The density of TiSiC2 (P-4m2) was to be brought to 3.62 g/cm³, within 0.01 g/cm³, by choice of the biaxial strain in the (110) plane. The runs used PBE in CP2K. Runs were possible only at the following settings: -3, -2, -1 and 0 %.

The run at 0 % came first and gave 3.52 g/cm³. With the value so far too low, the search moved to the side indicated by the physics, because stretching a crystal usually lowers its density. The run at −2 % gave 3.58 g/cm³. From the last two runs, a linear estimate pointed to about −3.3 %. At −3 %, the nearest setting available, the result was 3.62 g/cm³. The value lay within the tolerance, which ended the search.